The question was which pressure brings the band gap of BAs (zinc blende) to 1.18 eV, give or take 0.01 eV. I answered it with GFN1-xTB runs in tblite. Keep in mind that the settings are limited to 0, 2.5, 5, 7.5 and 10 GPa.

The first run, at 10 GPa, gave 1.12 eV.

The first run used a setting at one end of the range, and its value was too low. So only settings on one side are left. Next I tried 5 GPa. It gives 1.18 eV.

This lies within the tolerance of the target. The search took two runs.